This section asks which of 15 films with (11-20) faces reaches an electron affinity of 4.021 eV, to within 0.070 eV. Candidates are calculated one by one with PBEsol in Quantum ESPRESSO.

Earlier calculations provide the band gap of the candidates. The following table summarises them.

| candidate | crystal structure | film | band gap (eV) |
|---|---|---|---|
| MgO(11-20) | wurtzite | 5.0 Å | 2.8 |
| PtTeS(11-20) | P3m1 | 3.8 Å | 0.6 |
| GaAlSb2(11-20) | R3m | 8.7 Å | 0.6 |
| Al3In2SbAs4(11-20) | R3m | 8.4 Å | 1.0 |
| CaMg2Bi2(11-20) | P-3m1 | 4.7 Å | 1.2 |
| MgZnO2(11-20) | R3m | 9.7 Å | 1.9 |
| MgScGaO4(11-20) | R3m | 8.2 Å | 3.1 |
| GaInSbAs(11-20) | R3m | 4.3 Å | 1.2 |
| TiZnO3(11-20) | R-3 | 5.1 Å | 2.8 |
| NaScO2(11-20) | R-3m | 9.4 Å | 3.1 |
| Cd2Si2AsP3(11-20) | – | 8 Å, As at the surface | 0.5 |
| SnGeSiC(11-20) | P3m1 | 7.4 Å | 0.3 |
| ZnCdTe2(11-20) | P3m1 | 6.6 Å | 1.9 |
| Pb4SeS3(11-20) | R-3m | 4.2 Å | 1.7 |
| GaBiO3(11-20) | R3c | 11.0 Å | 2.4 |

Among films with (11-20) faces, a larger band gap mostly goes with a smaller electron affinity, as earlier results show. The search uses this to choose the next candidate.

1. The search starts with GaInSbAs(11-20), which gives 3.774 eV.
2. Being below the target, this calls for a candidate with a smaller band gap. PtTeS(11-20), at 0.6 eV, gives 3.954 eV.

This value is within the tolerance. The search thus ends after two runs with this crystal.